The search covers 14 crystals of four elements and seeks an effective hole mass of 1.256 mₑ, within 0.070 mₑ, using LDA in CP2K 2026.2 for one candidate after another. The crystal structures come from an earlier relaxation with a different method, r2SCAN. Each candidate already has a calculated minimum direct gap from earlier work, listed here:

```
candidate,minimum direct gap (eV)
MgAl2SnO6 (R32),1.682
Sc2AlIn3N6 (C2/m),2.336
YGaIn2N4 (Pm),0.717
Mg4ScAlO7 (P6_3/mmc),3.347
CdPb4Te4S (R3m),0.599
LaTiNO2 (Pmma),0.658
CdAg2SiS4 (I-42m),0.873
Sc3Al3Ga2P8 (Cmm2),0.721
AlGaIn2N4 (Pm),0.692
MgZn3Cd2O6 (Cm),0.411
Al3GaInP5 (R3m),1.159
Zn2AlGa3O8 (R-3m),2.916
ScGa2In3N6 (C2/m),1.427
Sc6AlGaN8 (C2),0.449
```

In earlier results for crystals of four elements, the effective hole mass is mostly larger when the minimum direct gap is larger. The candidates are chosen with this in mind.

CdAg2SiS4 comes first and gives 0.855 mₑ. The value is too low, so ScGa2In3N6, with a larger minimum direct gap of 1.427 eV, comes next and gives 0.593 mₑ. The step to ScGa2In3N6 goes the wrong way despite the rule of thumb. The minimum direct gap guides the search only roughly. Since the value lies below the target, the search picks Sc2AlIn3N6, whose minimum direct gap of 2.336 eV is larger. It gives 0.477 mₑ. Against the rule of thumb, Sc2AlIn3N6 lands further from the target. The minimum direct gap is not all that counts. Since the value lies below the target, the search picks Mg4ScAlO7, whose minimum direct gap of 3.347 eV is larger. It gives 1.278 mₑ. This crystal is the one the search looks for, so the search stops here.